The question was which of 9 crystals of space group Imm2 had a heat capacity at 300 K of 22.04 J/(K·mol of atoms), within 0.20 J/(K·mol of atoms). The heat capacity at 300 K was calculated for one candidate at a time with PET-OMAD-S in UPET. Before the search, the mean nearest-neighbour distance of every candidate was available from earlier work, and these values were tabulated as follows.

```
candidate  mean nearest-neighbour distance (Å)
AlGaInAs3                                 2.49
AlIn2P3                                   2.42
B3Sb2As                                   2.14
Al2InSb3                                  2.69
AlGaInSb3                                 2.69
Ga2InP3                                   2.38
AlGaInP3                                  2.40
Sc3AlN4                                   2.04
Ga2InSb3                                  2.67
```

In selecting candidates, I relied on the trend found earlier for crystals of space group Imm2: those with a larger mean nearest-neighbour distance mostly showed a higher heat capacity at 300 K. First, B3Sb2As was calculated, with a result of 18.51 J/(K·mol of atoms). This was too low, so a crystal with a larger mean nearest-neighbour distance was tried next: AlGaInAs3, with a mean nearest-neighbour distance of 2.49 Å. It gave 23.18 J/(K·mol of atoms). Based on a linear estimate from the last two results, the target corresponded to a mean nearest-neighbour distance of about 2.40 Å. Next came AlGaInP3, the nearest remaining candidate (2.40 Å), which gave 21.85 J/(K·mol of atoms). This crystal met the target within the tolerance, which concluded the search after three runs.